Using PBE in SIESTA, we calculate the formation energy of 11 crystals of three elements one at a time until one reaches −2.183 eV/atom, within 0.090 eV/atom.

The following list gives the known mean atomic mass for all candidates.

| candidate | mean atomic mass (u) |
|---|---|
| TaNb2P3 (I4/mmm) | 76.6 |
| Au7SiGe (P3m1) | 164.4 |
| HfVRe (Imma) | 138.5 |
| Lu2Si2O7 (C2/m) | 47.1 |
| Ta3Nb4P7 (C2/m) | 80.8 |
| NbPO4 (Cmcm) | 31.3 |
| MgGa2O4 (R3m) | 32.5 |
| In2Ni3Bi2 (C2/m) | 117.7 |
| Y2MgSe4 (P-6m2) | 74.0 |
| InAuSn (P3m1) | 143.5 |
| TaNb3C4 (Cmmm) | 63.5 |

Among crystals of three elements, a higher mean atomic mass has mostly gone together with a higher formation energy in earlier results. This trend, which we apply only within crystals of three elements, guides our choice.

The search starts with MgGa2O4, for which the result is −2.092 eV/atom. The value is too high. A lower mean atomic mass should help, so we take NbPO4, whose mean atomic mass is 31.3 u, and obtain −2.185 eV/atom. This crystal satisfies the target of −2.183 eV/atom, which ends the search.